The density of Hf3CrC2N2 (P4mm) as a function of biaxial strain in the (001) plane

We determine the biaxial strain in the (001) plane at which the density of Hf3CrC2N2 (P4mm) reaches 11.261 g/cm³, within 0.020 g/cm³, using PET-OMat-S calculations in UPET. Calculations are available only at -1, -0.5, 0, +0.5 and +1 %.

We begin at 0 %, which gives 11.432 g/cm³. It is known that stretching a crystal usually lowers its density. As the result was too high, the search moved to +0.5 % and obtained 11.342 g/cm³. From the last two runs, a linear estimate puts the target at about +0.95 %. The closest available setting is +1 %, which gives 11.252 g/cm³. With this, the search for 11.261 g/cm³ is complete after three runs.